For ZrTiO4 (I-4m2), the biaxial strain in the (001) plane is to be found at which the band gap comes to 1.992 eV, with a tolerance of 0.010 eV. The runs are done with PBE in VASP. Runs may be carried out at 0, +1.5, +3 and +4.5 %, and at no other settings.

A first run at +1.5 % gives 2.083 eV.
The value is too high. Since the direction is not yet known, +3 % is tried next, and 1.991 eV is obtained.
This result is accepted, as it falls within the tolerance of the target. The search required two runs.
Interpolation between the runs places exactly 1.992 eV at about +2.98 %.